### Adjusting strain along [110] under uniaxial stress to reach a target volume per atom in FeNi6Pt (P4/mmm)

This section reports on a search for the strain along [110] under uniaxial stress at which FeNi6Pt (P4/mmm) attains a volume per atom of 11.808 Å³, with a tolerance of 0.007 Å³. All runs use PBE in the unnamed code. The available settings are limited to 0, +1, +2 and +3 %, and calculations at intermediate values are not possible.

The initial run was made at 0 % and produced 11.671 Å³. Because stretching a crystal usually gives it more volume, a value that is too low indicates which side of the range to pursue. The run at +1 % was chosen on that basis and yields 11.719 Å³. A straight line through the last two runs reaches the target at about +2.9 %. The nearest available setting is +3 %, which gave 11.808 Å³. The tolerance is met, and the search is accordingly closed.